Finding a set band gap among crystals that contain tellurium

Task: among 10 crystals that contain tellurium, find one with a band gap of 0.531 eV, within 0.040 eV. Method: PBE. Program: VASP. One candidate per run.

Table: formation energy for each candidate, from earlier calculations.

```
candidate           formation energy (eV/atom)
MgZnCdHgTe4 (Aem2)                      -0.481
CdSnTeSe (R3m)                          -0.356
Si2TeS3 (C2)                            -0.458
Zn4HgTe5 (Imm2)                         -0.396
Zn4Te3Se (P-43m)                        -0.509
Pb5Te3Se2 (R3m)                         -0.318
YIn3Te4 (I422)                          -0.437
Zn3Te2S (P-3m1)                         -0.226
TaVTeSe7 (P1)                           -0.412
ScInGeTe4 (I-4m2)                       -0.446
```

The choice uses a trend seen before in crystals that contain tellurium. Crystals of this kind with a higher formation energy mostly have a smaller band gap.

Start with Si2TeS3. The run gives 2.175 eV. Too high. So the next candidate has a higher formation energy. This is Pb5Te3Se2, at -0.318 eV/atom. Result: 0.553 eV. It meets the target of 0.531 eV within the tolerance. The search stops after two runs.